### TiSnS4 (P-3m1): setting the mean nearest-neighbour distance by means of pressure

At which pressure does TiSnS4 (P-3m1) attain a mean nearest-neighbour distance of 2.490 Å, within a tolerance of 0.001 Å? Calculations with PBE+D3(BJ) in GPAW are used to answer this. The set of admissible settings is restricted to 0, 1, 2 and 3 GPa.

Starting at 2 GPa, the value obtained is 2.485 Å.

At this stage the result is too low. It is known that pressure usually brings the atoms closer together. The search therefore moves to 1 GPa, where the calculated value is 2.491 Å. This result is within the tolerance, and the search ends after two runs.